The aim is to find the strain along [100] under uniaxial stress at which the volume per atom of Mo4TeSe4S3 (Cm) reaches 19.58 Å³, within 0.02 Å³. Calculations with PBE+D3(BJ) in the unnamed code are used to answer this. Calculations are available only at 0, +1, +2 and +3 %, so the question can be answered only for these settings.

For the first run, at 0 %, the value obtained is 19.43 Å³.

As the result is too low and stretching a crystal usually gives it more volume, the search moves to +2 %. That run gives 19.76 Å³.

The last two runs, joined by a straight line, point to roughly +0.9 %. Since +1 % is the nearest setting available, it is calculated next and gives 19.59 Å³.

In total three runs were needed, as this result falls within the tolerance.